At which pressure does the mean nearest-neighbour distance of AlGaCu2O4 (P2/m) come to 1.8805 Å, within 0.0010 Å? This is answered by PBE calculations carried out in VASP 6.6.1. Calculations can be carried out only at 0, 2.5, 5, 7.5 and 10 GPa.

At 7.5 GPa, a value of 1.8771 Å is obtained. It is known that pressure usually brings the atoms closer together. With the current value too low, 2.5 GPa was therefore chosen next, and 1.8916 Å was obtained. A run at 5 GPa, between 2.5 GPa and 7.5 GPa where the target lies, yields 1.8841 Å. The search ends without a match. The results for 5 GPa and 7.5 GPa, which are adjacent settings, bracket 1.8805 Å, yet both fall outside the tolerance. 7.5 GPa comes closest, at 1.8771 Å. Linear interpolation places the target at roughly 6.3 GPa.

Listed below are all of the runs mentioned, in the order in which they were performed.

| pressure (GPa) | mean nearest-neighbour distance (Å) |
|---|---|
| 7.5 | 1.8771 |
| 2.5 | 1.8916 |
| 5 | 1.8841 |